**On the share of S replaced by Se required for a prescribed mean nearest-neighbour distance of PtSnS4 (single layer)**

At which share of S replaced by Se does the mean nearest-neighbour distance of PtSnS4 (single layer) attain 2.517 Å, within a tolerance of 0.006 Å? This question is addressed by MACE-MPA-0 calculations in MACE. Runs could be performed exclusively at 0, 25, 50, 75 and 100 %, and no intermediate settings were considered.

The first run, at 25 %, gives 2.464 Å.
The result falls short of the target. As the direction of the dependence is not yet known, a further run at 0 % is performed, yielding 2.444 Å.
The straight line through the preceding two runs meets the target at roughly 91 %. At the nearest available setting, 100 %, the result is 2.563 Å.
A straight line through the last two runs reaches the target at approximately 61 %. The nearest available setting, 50 %, gives 2.488 Å.
A linear estimate from the last two runs gives about 69 %. The nearest setting that can be used is 75 %, yielding 2.516 Å.
This falls within the tolerance, and the search is accordingly concluded.

The following table summarises all runs in the order in which they were performed.

```
share replaced (%)  mean nearest-neighbour distance (Å)
25                                                2.464
0                                                 2.444
100                                               2.563
50                                                2.488
75                                                2.516
```